The biaxial strain in the (001) plane is to be found at which Sr2HfSnO6 (I4/m) has a density of 7.35 g/cm³, within 0.01 g/cm³. Calculations are done with PBEsol in GPAW 26.7.0. No settings other than -3, -2, -1 and 0 % are available for runs.

The search begins at 0 %, which gives 7.05 g/cm³.
The value so far is too low. Since stretching a crystal usually lowers its density, -2 % was run next. It gave 7.25 g/cm³.
The last two runs, joined by a straight line, point to about -3.0 %. At -3 %, the nearest available, 7.35 g/cm³ is obtained.
This result lies within the tolerance, so no further runs are needed. Total: three runs.

A summary of every run is given below, in the order of execution.

```
strain (%),density (g/cm³)
0,7.05
-2,7.25
-3,7.35
```